Target: volume per atom of ZrTiPb2O6 (P4mm) equal to 13.8 Å³, tolerance 0.1 Å³. Variable: biaxial strain in the (110) plane. Method: PBEsol. Program: VASP. Runs are available only at the following settings: -1.2, 0, +1.2 and +2.4 %.

Run 1, at 0 %: 13.4 Å³. The current result is too low. It is known that stretching a crystal usually gives it more volume. Accordingly, +2.4 % is chosen next. Result: 13.9 Å³. The tolerance is met. No further runs are made. The exact target value of 13.8 Å³ lies at about +1.92 %, according to interpolation between runs.